The question addressed here is which pressure brings the lattice parameter a of CoNiSiGe (Pmmm) to 2.7573 Å, to within 0.0020 Å, and it is answered by a series of MACE-MPA-0 calculations with MACE. Runs are available at 0, 3, 6, 9 and 12 GPa and at no other setting.

Starting at 0 GPa, we obtain 2.7619 Å. As the current result is too high and pressure usually shortens the lattice parameters, the search continues on the side this indicates, with 6 GPa. That run gives 2.7465 Å.

A linear estimate based on the two latest runs puts the target near 1.8 GPa. Running at 3 GPa, the nearest available setting, we obtain 2.7535 Å. The search ends without a setting that satisfies the tolerance. Settings 0 GPa and 3 GPa are neighbours and their results enclose the target of 2.7573 Å, yet both miss it by more than allowed. Interpolating linearly between them places the target near 1.6 GPa, while the closest actual result, 2.7535 Å, belongs to 3 GPa.